Which of the 12 crystals of four elements reaches a transverse speed of sound of 1.20 km/s, within 0.10 km/s, follows from calculations with PBEsol in the unnamed plane-wave code, run for one candidate at a time.

The following table lists the mean atomic mass of each candidate, which is already known.

| candidate | mean atomic mass (u) |
|---|---|
| LuYB4C4 (P4/m) | 35.5 |
| Cs4AgAu3O4 (Fmm2) | 107.9 |
| Hf2VCN2 (P3m1) | 74.7 |
| KNaAl2Te4 (I422) | 78.3 |
| SrTaNO2 (I4/mcm) | 62.9 |
| AlGaIn4As6 (Cm) | 83.8 |
| ZrTiNb2N4 (P4mm) | 47.6 |
| ZnCu2SiSe4 (I-4) | 67.1 |
| Y2ScAg3O6 (C2/m) | 53.5 |
| YScTa2O8 (C2) | 52.0 |
| Ca3Ag3SbP2 (P-62m) | 69.7 |
| ZrHfTi4N6 (C2/m) | 45.4 |

The search relies on a trend from earlier results for crystals of four elements: where the mean atomic mass is higher, the transverse speed of sound is mostly lower.

Hf2VCN2 comes first and gives 3.92 km/s. That is too high, so the next candidate has a higher mean atomic mass: AlGaIn4As6, with a mean atomic mass of 83.8 u. It gives 2.38 km/s. Since the value lies above the target, the search picks Cs4AgAu3O4, whose mean atomic mass of 107.9 u is higher. It gives 1.19 km/s. With this match, the search concludes after three runs.